We search 10 crystals that contain nickel for one with a density of 9.480 g/cm³, within 0.100 g/cm³, and calculate each candidate in turn with PBEsol in the unnamed plane-wave code.

We start from the mean atomic mass, already known for all candidates:

<table>
<tr><th>candidate</th><th>structure</th><th>mean atomic mass (u)</th></tr>
<tr><td>CoNiO2</td><td>R-3m</td><td>37.41</td></tr>
<tr><td>Fe4Co3Ni</td><td>Im-3m</td><td>57.36</td></tr>
<tr><td>Al2Ni5Cu</td><td>I4/mmm</td><td>51.37</td></tr>
<tr><td>CoNiGe4</td><td>R-3m</td><td>68.02</td></tr>
<tr><td>NiAg2Sn</td><td>P4/nmm</td><td>98.29</td></tr>
<tr><td>GdCo3Ni2</td><td>Cmmm</td><td>75.24</td></tr>
<tr><td>FeNi</td><td>CsCl type</td><td>57.27</td></tr>
<tr><td>NiSi</td><td>Pmmn</td><td>43.39</td></tr>
<tr><td>Ni3O</td><td>P6_322</td><td>48.02</td></tr>
<tr><td>FeNiC2O6</td><td>R-3</td><td>23.46</td></tr>
</table>

Earlier results for crystals that contain nickel show that those with a higher mean atomic mass mostly have a higher density. We use this to guide the choice.

1. We start with Al2Ni5Cu, which gives 7.745 g/cm³.
2. Since the value is too low, we try GdCo3Ni2, which has a higher mean atomic mass (75.24 u). It gives 9.451 g/cm³.

This is the crystal we look for, and no further candidates are needed.